The question here is which of 14 crystals that contain carbon has an elastic constant C33 of 473.13 GPa, within 30.00 GPa. The elastic constant C33 is calculated with PET-OMat-S in UPET, one candidate at a time.

For each candidate the formation energy is already known from earlier calculations. These values are collected below.

| candidate | formation energy (eV/atom) |
|---|---|
| Nb4GeC3 (P6_3/mmc) | −0.56 |
| ZrHf2CN2 (P-3m1) | −1.58 |
| Ti2TaC2N (P-3m1) | −1.14 |
| TiMoCN (R3m) | −0.76 |
| LiHgB2C2 (P-3m1) | 0.00 |
| NbW2CN2 (P-6m2) | −0.59 |
| Si5Sn3C4 (P3m1) | 0.53 |
| NaAgB2C2 (P-3m1) | 0.16 |
| Na6CS (P-6m2) | 0.13 |
| TaW2CN2 (P3m1) | −0.48 |
| TaAlC2 (P6_3mc) | −0.03 |
| MgCdC2S6 (R-3) | −0.14 |
| MgAu2C2 (P-3m1) | 1.17 |
| Ti2VSiC4 (P3m1) | −0.08 |

Earlier results for crystals that contain carbon show that those with a higher formation energy mostly have a lower elastic constant C33. This guides the choice of the next candidate. For NaAgB2C2, the first candidate, the result is 185.60 GPa. Being below the target, this points to a lower formation energy, so we try TiMoCN at −0.76 eV/atom. It yields 433.38 GPa. The last two results, taken along a straight line, point to a formation energy of about −0.91 eV/atom. Among those left, Ti2TaC2N with −1.14 eV/atom is nearest, and it gives 453.56 GPa. This crystal is the one we were looking for, found after three runs.